We have 10 crystals of space group P6_3/mmc. We look for one with a density of 7.3 g/cm³, within 0.3 g/cm³. Each candidate is calculated separately with SevenNet-l3i5, using SevenNet.

The table lists the known mean atomic mass of each candidate.

```
candidate  mean atomic mass (u)
Fe2Mo                     69.21
HfRe2                    183.64
LuAlO3                    49.99
V2GeC                     46.63
AlBiO3                    56.79
KSmO2                     55.36
InCuO2                    52.59
Fe2W                      98.51
GaCuO2                    41.32
TlCuO2                    74.98
```

What do earlier results tell us? For crystals of space group P6_3/mmc, the density is mostly higher when the mean atomic mass is higher. We pick candidates with this in mind.

First we calculate KSmO2. This gives 4.5 g/cm³. The value falls short of the target. Next is Fe2W, with a higher mean atomic mass, namely 98.51 u. The calculation gives 13.4 g/cm³. Draw a straight line through the last two points. It meets the target near a mean atomic mass of 68.94 u. The closest remaining candidate is Fe2Mo (69.21 u). The result is 9.4 g/cm³. Too high. We move to a lower mean atomic mass and choose AlBiO3 (56.79 u). This gives 7.2 g/cm³. This crystal is the one we were looking for.